The task: among 10 crystals of space group P-6m2 that contain tin, find one whose density is 6.7 g/cm³, within 0.2 g/cm³. We run PET-OMat-S in UPET 0.3.1 for one crystal at a time. Each candidate comes with a known mean atomic mass, listed here:

| candidate | mean atomic mass (u) |
|---|---|
| SnSiO4 | 35.1 |
| InCu9Sn2 | 77.0 |
| Ti6GaSn | 59.5 |
| InCuSn2 | 103.9 |
| Y2NiSnS6 | 54.8 |
| ScMn6Si3Sn3 | 62.7 |
| Zr6GaSn | 92.0 |
| Al2NiAgSn2 | 76.3 |
| Hf6GaSn | 157.4 |
| Mn6InSn | 70.4 |

Earlier results give us a rule of thumb for crystals of space group P-6m2 that contain tin. When the mean atomic mass is higher, the density is mostly higher too. This guides which candidate we try. Our first calculation is for Hf6GaSn. It gives 12.4 g/cm³. Too high. The next candidate should have a lower mean atomic mass. We choose Zr6GaSn, whose mean atomic mass is 92.0 u, and get 7.1 g/cm³. A linear estimate through the last two points gives a mean atomic mass of about 87.1 u. Among the remaining crystals, InCu9Sn2 is nearest (77.0 u). We get 8.2 g/cm³. For InCu9Sn2, the value went the wrong way. The rule of thumb did not hold here. The mean atomic mass is only part of the story, so we continue. We are above the target. So we look for a lower mean atomic mass. Ti6GaSn, at 59.5 u, gives 5.7 g/cm³. The linear estimate from the last two results is a mean atomic mass of about 66.5 u. ScMn6Si3Sn3, at 62.7 u, is the nearest one left. Its result is 6.8 g/cm³. This is the crystal we were looking for.